The task is to find the pressure at which Mg2Sn (antifluorite) has a maximum zone-centre phonon frequency without LO shift of 220 cm⁻¹, to within 1 cm⁻¹. The maximum zone-centre phonon frequency without LO shift is calculated with PBEsol in VASP. We are restricted to runs at 0, 0.5, 1 and 2 GPa.

Starting at 0 GPa, we obtain 217 cm⁻¹. Next comes 0.5 GPa, which gives 220 cm⁻¹. It is chosen because the first run, made at the extreme setting, gave a value that was too low, so only settings on the opposite side are left to try. Since this value lies within the tolerance, no further run is needed.